### Picking a crystal from crystals that contain cadmium by its formation energy

I looked for a crystal among 11 crystals that contain cadmium with a formation energy of -1.09 eV/atom, give or take 0.04 eV/atom. Each candidate was calculated in turn with PBE in Quantum ESPRESSO 7.5. For each candidate the mean atomic mass is already known and given here.

```
candidate     structure  mean atomic mass (u)
CdHgSeS            P3m1                106.01
Zn3Cd2SnO6         P3m1                 52.97
Cd2SiGeO6            R3                 42.15
Be3Cd3Se5S         P3m1                 65.93
MnCdAsI            P3m1                 92.29
CdPb5Te6           C2/m                159.50
Zn3Cd3Te4Se2       P3m1                100.14
Cd3AsP             Cmme                 88.63
Cd2PbO4          I4/mmm                 70.86
ZnCd2Te3         P6_3mc                112.17
Cd7Te2Se2S3        Imm2                 92.59
```

Earlier results for crystals that contain cadmium show that those with a higher mean atomic mass mostly have a higher formation energy. I used this to guide the choice.

I started with ZnCd2Te3, which gives -0.43 eV/atom.

Above the target, so I went to a lower mean atomic mass. Be3Cd3Se5S (65.93 u) gives -0.60 eV/atom.

Since the result is above the target, I picked Cd2SiGeO6, with a lower mean atomic mass of 42.15 u. Its result is -1.68 eV/atom.

Drawing a straight line through the last two results points to a mean atomic mass near 55.14 u. I ran Zn3Cd2SnO6, with 52.97 u, and got -1.12 eV/atom.

That is close enough to -1.09 eV/atom, so the search ends with this crystal.